Consider 9 crystals with the cubic perovskite structure. Using MS2 in VASP 6.6.1, we calculate the density of states near the Fermi level candidate by candidate until one reaches 0.194 states/eV per atom within 0.030 states/eV per atom.

The mean nearest-neighbour distance of every candidate is already known from earlier calculations, and the values are collected in the following table.

```
candidate  mean nearest-neighbour distance (Å)
BaNbO3                                  2.2305
SrRuS3                                  2.5606
AlInO3                                  1.9831
BaWO3                                   2.1840
BaMoO3                                  2.1848
SrRuSe3                                 2.6692
YAlRh3                                  2.4186
BaCrO3                                  2.1155
SrRuO3                                  2.1370
```

The search is guided by a trend seen in earlier results for crystals with the cubic perovskite structure. In these, the ones with a larger mean nearest-neighbour distance mostly have a higher density of states near the Fermi level as well.

Beginning with BaMoO3, we find 0.383 states/eV per atom. Since the result is too high, we choose SrRuO3, whose mean nearest-neighbour distance of 2.1370 Å is smaller. The calculation gives 0.223 states/eV per atom. We have therefore found the crystal we were looking for, after two runs in total.